Aim: find the biaxial strain in the (001) plane at which HfTi3O8 (P2/m) has an effective hole mass of 2.923 mₑ (tolerance 0.030 mₑ). Method: PBE, run in CP2K. Possible settings for the runs: -1.5, -1, -0.5 and 0 % only.

First run at 0 %: 2.236 mₑ. A value below the target at the end of the range leaves only one direction open. The run with −0.5 % comes next and gives 2.346 mₑ. Moving on in the same direction to −1 %, since the last step fell short, gives 2.563 mₑ. From a linear estimate the target lies at about −1.83 %. The run at −1.5 %, as near as is available, gives 2.911 mₑ. This is close enough to 2.923 mₑ, so the search ends here, after four runs.